The goal is to find the pressure at which the lattice parameter c for ZrSi3Ge2C2 (R3m) comes to 41.908 Å, within 0.010 Å. I ran PET-OMAD-S calculations in UPET at several settings. We can only run at 0, 2.5, 5 and 10 GPa, which means the closest match among those is the best we can report.

The first run, at 0 GPa, gives 41.939 Å. As the value is too high and pressure usually shortens the lattice parameters, the search shifts to 2.5 GPa. That run gave 41.934 Å. The value moved towards the target without reaching it, so 5 GPa, further along, is next. It comes out at 41.872 Å. The target of 41.908 Å falls between the results for 2.5 GPa and 5 GPa, two neighbouring settings, yet neither one is close enough. 2.5 GPa comes nearest at 41.934 Å. Interpolating linearly between them puts the target at roughly 3.5 GPa.

For reference, this table lists every run from above in the order they were done.

| pressure (GPa) | c (Å) |
|---|---|
| 0 | 41.939 |
| 2.5 | 41.934 |
| 5 | 41.872 |